# Tuning the volume per atom of ZnSiN2 (R3m) through the biaxial strain in the (0001) plane

The aim of this part of the work was to locate the biaxial strain in the (0001) plane for which the volume per atom of ZnSiN2 (R3m) equals 10.62 Å³ within a tolerance of 0.02 Å³. The calculations were carried out with PBE in VASP 6.6.1. Since runs are possible only at -3, -2, -1 and 0 %, the answer is restricted to these values.

Starting at 0 %, we obtain 10.78 Å³. It is known that stretching a crystal usually gives it more volume. As the current result was too high, this pointed to -2 % as the next setting, and the run there gave 10.45 Å³. Drawing a straight line through the last two points suggests that the target is reached at roughly -1.0 %. At the nearest available setting, -1 %, the calculation yields 10.62 Å³. This value lies within the tolerance, so the search was complete after three runs.